## Finding a chosen electronic permittivity among crystals that contain magnesium

Target: an electronic permittivity of 9.090, within 0.100, for one of 11 crystals that contain magnesium. Calculations are done one at a time with PBEsol in VASP 6.6.1.

Known band gap values for the candidates, from earlier calculations:

| candidate | structure | band gap (eV) |
|---|---|---|
| MgZn2S3 | Imm2 | 2.426 |
| Mg3ZnSi2O8 | P-3m1 | 3.992 |
| Mg2GeO4 | P-3m1 | 3.427 |
| NaMg2AlSe4 | I-42m | 2.424 |
| Sr2MgS3 | P-3m1 | 2.279 |
| CaMg2As2 | P-3m1 | 1.142 |
| MgAg2C2O6 | R-3 | 1.310 |
| Ca2MgS3 | P-3m1 | 2.328 |
| Mg5Se4S | Immm | 1.778 |
| Ba2MgS3 | P-3m1 | 1.859 |
| K4Mg4SbP3 | I4mm | 1.495 |

Guide for the choice: in earlier results for crystals that contain magnesium, a larger band gap mostly comes with a lower electronic permittivity.

The first calculation, for MgAg2C2O6, gives 3.733. The result lies below the target. The next candidate therefore has a smaller band gap: CaMg2As2, at 1.142 eV, which gives 9.152. That matches. Search done after two runs.